## Selection of a crystal from crystals of space group Fmm2 by its mean nearest-neighbour distance

Among 9 crystals of space group Fmm2, one with a mean nearest-neighbour distance of 2.552 Å is sought. The tolerance is 0.020 Å. Calculations use PET-OMAD-S in UPET and cover one candidate per run.

Known mean atomic masses of the candidates:

| candidate | mean atomic mass (u) |
|---|---|
| Rb2Zr2Au2PN3 | 82.03 |
| Rb2Hf2Au2PN3 | 99.49 |
| Al3GaAs2N2 | 41.07 |
| Zn2SnPbSb2As2 | 106.25 |
| Ru | 101.07 |
| Cd2Sn2AsP3 | 78.76 |
| Pb8Te7Se | 164.36 |
| Rb2Ti2Au2PN3 | 73.36 |
| Cs2Ag2Br3Cl3 | 82.76 |

Guide for the search: earlier results for crystals of space group Fmm2. In these, the mean nearest-neighbour distance is mostly larger where the mean atomic mass is higher. Run 1: Rb2Hf2Au2PN3. Result: 2.210 Å. The result falls short. The search moves to a higher mean atomic mass. The candidate is Zn2SnPbSb2As2, at 106.25 u. The result is 2.566 Å. This is the crystal looked for. The search concludes.